The task is to find, among 13 crystals of space group P4/mmm that contain boron, a crystal whose Young's modulus is 194.7 GPa to within 9.0 GPa. Each candidate is calculated in turn with MACE-MPA-0, using MACE. The table below lists the formation energy of every candidate, taken from earlier calculations.

| candidate | formation energy (eV/atom) |
|---|---|
| ZrHfB2 | -0.4082 |
| ZrTaB2 | -0.5206 |
| Zn2Co6BN | -0.0569 |
| TiTaB2 | -0.5502 |
| ZrHfSiB | -0.3703 |
| Zn2Fe6BN | -0.0649 |
| TiVB2 | -0.4017 |
| LaSnB12 | -0.2193 |
| Mg6Zn2BN | -0.0425 |
| Pt2B | -0.0601 |
| LaPbB12 | -0.2373 |
| HfTaB2 | -0.5571 |
| LaGeB12 | -0.1258 |

Since earlier results for crystals of space group P4/mmm that contain boron show that those with a higher formation energy mostly have a lower Young's modulus, we let the formation energy guide our choice.

1. We begin the search with LaGeB12, obtaining a Young's modulus of 129.7 GPa.
2. Too low. A crystal with a lower formation energy should bring us closer, so we try LaSnB12 with -0.2193 eV/atom, which gives 200.9 GPa.

That makes this crystal the one sought, and no further candidates need to be checked.